Let's find which strain along [110] under uniaxial stress brings the mean nearest-neighbour distance of CrFeB2 (I4_1md) to 1.9743 Å, within 0.0003 Å. The calculations use PBE in VASP 6.6.1. We can only run the calculation at a fixed set of settings, namely -1, 0, +1 and +2 %.

We start at −1 % and get 1.9618 Å. The value so far is too low. We know that stretching a crystal usually moves its atoms apart, so the next setting should lie on the side that corrects this. That points to 0 %, which gives 1.9734 Å. That went the right way without reaching the target. Going further, to +2 %, gives 1.9751 Å. A linear estimate from the last two points puts the target near +1.1 %. So we go to +1 %, the closest available setting, and get 1.9743 Å. So the result falls within the tolerance, and the search is finished after four runs.